**Finding the biaxial strain in the (0001) plane that gives BN (P6_3/mmc) a chosen volume per atom**

The question is this. At what biaxial strain in the (0001) plane does the volume per atom of BN (P6_3/mmc) reach 9.09 Å³, within 0.01 Å³? We answer it with rev-vdW-DF2 calculations in Quantum ESPRESSO. Runs are only possible at -0.5, 0, +0.5 and +1 %.

To begin, we take 0 %. This yields 8.99 Å³.

The current value is too low. It is known that stretching a crystal usually gives it more volume. This points towards +0.5 %, which gives 9.09 Å³. The target is met, so the search finishes.